We sought the strain along [11-20] under uniaxial stress at which LaYScAlO6 (R3) had a minimum direct gap of 6.087 eV, within 0.005 eV, and answered the question with HSE06 in VASP. The crystal structures had been relaxed beforehand with r2SCAN. Calculations could be performed at -1.5, -1, -0.5 and 0 %, and at these settings alone.

The value obtained in the first run, at -1 %, was 6.118 eV. As the result lay above the target and the direction was not yet known, a second run was made at 0 %. This gave 6.052 eV. The last two runs, joined by a straight line, pointed to about -0.53 %. The next run was therefore made at -0.5 %, the nearest setting available, and gave 6.085 eV. This lay within the tolerance of the target, and the search ended there after three runs.